Take FeNiPt2 (P4/mmm). We change its strain along [001] under uniaxial stress until the uniaxial stress is 4.4 GPa, within 0.4 GPa. The calculations are PBE, done in VASP. There are runs at -2.4, -1.2, +1.2 and +2.4 %. Those are the only settings we can use.

Start with −1.2 %. The value comes out at −2.2 GPa. The value came out too low. What we know is that more stretching needs more tensile stress. So +2.4 % is the sensible next step. It gives 4.5 GPa. This meets the target 4.4 GPa within the tolerance. No more runs are needed.